The target is an effective hole mass of 0.915 mₑ, within 0.020 mₑ, among 11 crystals with the rock-salt structure. We evaluate the candidates singly with LDA in Elk. We take the crystal structures as relaxed with r2SCAN and do not relax them again. Earlier calculations give the band gap of each candidate, as the table lists.

```
candidate	band gap (eV)
SrS	2.297
CaS	2.163
CsH	1.957
NaBr	3.837
MgS	2.572
SrSe	2.073
AgBr	0.381
TlF	1.877
MgSe	1.644
CsF	5.088
CaSe	1.903
```

Among crystals with the rock-salt structure, a larger band gap mostly goes with a larger effective hole mass, according to earlier results. The search uses this to pick the next candidate.

The search starts with CaS and yields 0.473 mₑ. The result falls short of the target. We therefore pick NaBr, whose band gap is larger at 3.837 eV, and obtain 0.926 mₑ. With this result the search finds its crystal and stops after two runs.